The search covers 12 films that contain indium and seeks a work function of 4.39 eV, within 0.05 eV. Each step is one PBE calculation in VASP.

Known mean nearest-neighbour distances of the candidates, from earlier calculations:

```
candidate       crystal structure                    film  mean nearest-neighbour distance (Å)
InAg(11-20)               WC type                   8.1 Å                                2.878
InSe(010)                    Pnnm                  11.1 Å                                2.714
InAg3(111)             Cu3Au type                   7.3 Å                                2.974
InAs(010)               rock salt                   8.2 Å                                2.748
AlIn2P3(10-10)              P-3m1                  13.2 Å                                2.543
La3In(111)                      –  9 Å, In at the surface                                3.443
ScGaInN3(100)              P2_1/m                   5.6 Å                                2.023
In3Sn2(110)                  C2/m                   9.2 Å                                3.088
Zr2InNi2(100)              P4/mbm                  10.8 Å                                2.612
Y2Al9In(0001)                   –   8 Å, Y at the surface                                2.879
InPdSn(11-20)                P3m1                   5.1 Å                                2.709
Al2InAg3(100)                   –  7 Å, Al at the surface                                2.857
```

Earlier results for films that contain indium show that those with a larger mean nearest-neighbour distance mostly have a smaller work function. This guides the choice.

In3Sn2(110) is calculated first and gives 3.92 eV.

The result is below the target. A smaller mean nearest-neighbour distance is needed, so InAs(010) (2.748 Å) comes next and gives 4.75 eV.

A straight line through the last two results puts the target at a mean nearest-neighbour distance of about 2.895 Å. Of those left, Y2Al9In(0001) (2.879 Å) is nearest and gives 3.50 eV.

Linear estimate from the last two results: mean nearest-neighbour distance about 2.786 Å. The nearest remaining candidate, Al2InAg3(100) at 2.857 Å, gives 4.39 eV.

This crystal meets the target 4.39 eV, and the search ends.